Target: an elastic constant C44 of 157 GPa, with a tolerance of 1 GPa, from a pool of 10 crystals that contain arsenic. We calculate candidates one by one with LDA in CP2K 2026.2.

The table shows the mean nearest-neighbour distance of every candidate, taken from earlier calculations.

| candidate | structure | mean nearest-neighbour distance (Å) |
|---|---|---|
| In3As2P | I-4m2 | 2.5794 |
| GaAs | zinc blende | 2.4341 |
| BAs | zinc blende | 2.0484 |
| ZnGa2SiAs4 | I-42m | 2.3833 |
| Al2Ga2Sb3As | R3m | 2.5552 |
| Al2AsP | R3m | 2.3742 |
| AlIn2Sb2As | P3m1 | 2.6152 |
| AlAs | zinc blende | 2.4384 |
| Al3Sb2As | P3m1 | 2.5389 |
| InBAsP | P3m1 | 2.1339 |

Among crystals that contain arsenic, a larger mean nearest-neighbour distance has mostly gone with a lower elastic constant C44 in earlier results. That guides which candidate we try.

For Al3Sb2As, the first candidate, the elastic constant C44 is 31 GPa. Since that is too low, we choose BAs, with a smaller mean nearest-neighbour distance of 2.0484 Å, and obtain 157 GPa. The search stops with this crystal, since it is the one we were looking for.